We require the share of Se replaced by Bi that brings the lattice parameter c of InAgSe2 (R-3m) to 19.434 Å (tolerance 0.002 Å). Runs were made with the unnamed plane-wave code at the PBEsol level. For this study, calculations are possible at 0, 3.85, 7.14 and 12.5 % and at no other setting.

The first run, at 7.14 %, gives 19.438 Å. This is too high, and a single run does not show which way to go, so a second run was made at 0 %. It gives 19.329 Å. The results at 0 % and 7.14 % straddle the target. A run at 3.85 %, in between, gives 19.426 Å. The bracketing settings 3.85 % and 7.14 % are neighbours, and neither brings the result within tolerance of the target, which is 19.434 Å. Of the two, 7.14 % is closer, at 19.438 Å. A linear fit between them meets the target at approximately 6.0 %.